This section locates, by PBE calculations in VASP 6.6.1, the share of As replaced by P for which the bulk modulus of InAs (zinc blende) equals 57.0 GPa within 0.6 GPa. Calculations are available only at 0, 25, 50, 75 and 100 %.

The calculation at 0 %, the starting point, gives 48.6 GPa. Because the first run, at the end of the range, produced a value below the target, the search continued on the only side left. The run at 25 % gave 51.0 GPa. The change went the right way but fell short. Continuing to 50 % gives 53.7 GPa. From the last two runs, a linear estimate puts the target at about 81 %. The closest available setting is 75 %, which gives 56.7 GPa. With this, the search for 57.0 GPa is complete after four runs.